**Gold-doped crystals that contain platinum: screening by substitution energy**

Target: a substitution energy of 1.353 eV ± 0.030 eV, sought among 11 gold-doped crystals that contain platinum. Each candidate is a separate PBEsol calculation in the unnamed code. The table below lists the change in volume per atom of each candidate, taken from earlier calculations.

```
candidate    crystal structure                      defect  change in volume (%)
PtSn2                 fluorite  Au-doped, cell of 24 atoms                 1.342
PtMo3                    Pm-3n  Au-doped, cell of 32 atoms                 0.296
PdPtSi2                 Pmc2_1  Au-doped, cell of 32 atoms                 0.800
Al2NiPt                 I4/mmm  Au-doped, cell of 32 atoms                 0.749
Pt2Si3                P6_3/mmc  Au-doped, cell of 40 atoms                 0.639
Al6NiPt3                  P3m1  Au-doped, cell of 30 atoms                 0.698
Co2PdPtSi4                  Pm  Au-doped, cell of 32 atoms                 2.197
TiPt3                 P6_3/mmc  Au-doped, cell of 32 atoms                 0.431
Al4NiPtIrRu               Pmmm  Au-doped, cell of 32 atoms                 0.717
CuPt7                    Fm-3m  Au-doped, cell of 32 atoms                 0.444
PtSi                      Pnma  Au-doped, cell of 32 atoms                 0.779
```

Earlier results for gold-doped crystals that contain platinum show that those with a larger change in volume per atom mostly have a higher substitution energy, and this guided the choice of candidates.

1. A first calculation for Au-doped PtMo3 returns 1.009 eV.
2. To bring the value up, a candidate with a larger change in volume per atom is needed. Au-doped Al2NiPt, whose change in volume per atom is 0.749 %, gives 1.420 eV.
3. Taking the last two results as points on a straight line places the target at a change in volume per atom near 0.675 %. With 0.698 %, Au-doped Al6NiPt3 is the nearest remaining candidate. It gives 1.343 eV.

The result lies within the tolerance, which makes this the crystal being looked for.